The share of Se replaced by Te at which ReWSe2S2 (Pm) reaches the wanted density

We looked for the share of Se replaced by Te that brings the density of ReWSe2S2 (Pm) to 9.216 g/cm³, with a tolerance of 0.010 g/cm³, using PBE+D3(BJ) in VASP 6.6.1. Only the settings 0, 25, 50, 75 and 100 % were possible for the runs.

At 0 %, the result is 8.920 g/cm³. The value from the first run, at the extreme setting, was too low. With only one direction left to go, we moved on to 50 %. This run gave 9.127 g/cm³. The linear estimate from the last two runs is about 71 %. We used 75 %, the nearest available setting, which gives 9.187 g/cm³. Since the last step helped but did not reach the target, we continued to 100 %, which gives 9.218 g/cm³. This is close enough to 9.216 g/cm³, and we are done after four runs.